## A target density among crystals of space group P-6m2 that contain copper

Which of 12 crystals of space group P-6m2 that contain copper has a density of 6.1 g/cm³, within 0.2 g/cm³? Candidates are calculated one at a time, using PBE in the unnamed plane-wave code.

Below, each candidate appears with its known mean atomic mass.

```
candidate  mean atomic mass (u)
BaTa2Cu                  140.69
InCu3O3                   50.49
CuSn5                    109.52
Al2Cu3                    48.92
Cu3Sn2                    85.61
Mn3Cu                     57.09
Cu6GeSb                   71.96
Ni3Cu                     59.91
Al5Cu                     33.08
Mn2AlCu3                  54.58
CuWN2                     68.85
Ni2Cu                     60.31
```

Earlier results for crystals of space group P-6m2 that contain copper show a trend. Those with a higher mean atomic mass mostly have a higher density. This guides the choice.

The search starts with Cu6GeSb. The result is 7.9 g/cm³.

The result exceeds the target. So the search moves to a lower mean atomic mass, picking Al2Cu3 (48.92 u). The result is 6.1 g/cm³.

This is the crystal sought. The search ends.